## Finding a crystal with a target density among crystals that contain tantalum

Which of 13 crystals that contain tantalum has a density of 12.49 g/cm³, within 0.30 g/cm³? To answer this, we run rSCAN calculations in GPAW, one candidate at a time. For every candidate, the mean atomic mass is already known. The table shows these values.

```
candidate   structure  mean atomic mass (u)
Ca2ScTaO6       Fm-3m                  40.2
TaNbW2        Heusler                 160.4
TaP           WC type                 106.0
Ta3Nb3C2N4      P-3m1                  75.1
TaN           WC type                  97.5
TaVC2            R-3m                  64.0
LuTaO4          P-4m2                  70.0
TiTa        CsCl type                 114.4
LaTaO4          P-4m2                  64.0
TaGe         P6_3/mmc                 126.8
TaVGe4         Pmc2_1                  87.1
TiTaW2        Heusler                 149.1
LaScTa2O8         I-4                  56.1
```

For crystals that contain tantalum, earlier results link a higher mean atomic mass to a higher density in most cases, and this guides the choice.

For the first candidate, TaVGe4, we obtain 9.04 g/cm³. With the result below the target, we turn to a higher mean atomic mass. The candidate TaGe has a mean atomic mass of 126.8 u and gives 9.66 g/cm³. The value falls short of the target. We therefore try TaNbW2, which has a higher mean atomic mass of 160.4 u, and obtain 15.88 g/cm³. Drawing a straight line through the last two points, we find the target at a mean atomic mass of roughly 142.1 u. We choose TiTaW2, whose mean atomic mass of 149.1 u lies closest, and obtain 15.15 g/cm³. The search toward the target of 12.49 g/cm³ ends without a match. Based on the results and the rule I follow, the mean atomic mass should lie between 126.8 u and 149.1 u, but none of the candidates I have not yet tried falls there. The closest value belongs to TiTaW2: 15.15 g/cm³.